This entry searches 9 films with (010) faces for a surface energy of 1.790 J/m² within 0.090 J/m². Each candidate is calculated in turn with PBEsol in GPAW. For each candidate, the mean nearest-neighbour distance is known from earlier calculations:

| candidate | crystal structure | film | mean nearest-neighbour distance (Å) |
|---|---|---|---|
| Ge2TeS(010) | Cm | 11.9 Å | 2.540 |
| In2Sn(010) | C2/m | 8.4 Å | 3.197 |
| AlCu(010) | P2_1/m | 5.4 Å | 2.422 |
| ZnGeN2(010) | Pna2_1 | 16.0 Å | 1.886 |
| ZrTiSi4(010) | Amm2 | 7.2 Å | 2.492 |
| Mn2GaB(010) | Pmn2_1 | 12.9 Å | 2.102 |
| FeNiB2(010) | Pmn2_1 | 15.3 Å | 1.949 |
| TaNbB2(010) | Amm2 | 8.2 Å | 2.073 |
| Ge2SiN4(010) | P2_1/m | 6.0 Å | 1.737 |

In earlier results for films with (010) faces, those whose mean nearest-neighbour distance is larger mostly have a lower surface energy. The selection follows this rule, restricted to films with (010) faces.

TaNbB2(010) comes first and gives 4.374 J/m². Above target, so a larger mean nearest-neighbour distance is needed. In2Sn(010), at 3.197 Å, gives 0.518 J/m². Below target, so a smaller mean nearest-neighbour distance is needed. Ge2TeS(010), at 2.540 Å, gives 0.325 J/m². The result for Ge2TeS(010) moved away from the target, against the rule of thumb, so the mean nearest-neighbour distance is not all that counts. The search continues. The next candidate, Mn2GaB(010), has a smaller mean nearest-neighbour distance of 2.102 Å and gives 1.754 J/m². This crystal is the one sought, and the search ends after four runs.